Here the task is to find the share of Al replaced by B that brings the lattice parameter c of AlN (wurtzite) to 5.0040 Å, with a tolerance of 0.0400 Å. The runs are done with PBEsol in VASP. My calculations are limited to the following settings: 0, 33.3, 66.7, 83.3 and 100 %.

Starting at 100 %, I find 4.2053 Å. My first run used a setting at one end of the range, and the value came out too low. That leaves settings on one side only, so I try 66.7 % next, which gives 4.3834 Å. The last step went the right way but not far enough, so I go on to 0 %. This gives 4.9836 Å. That is within the tolerance, so I stop here.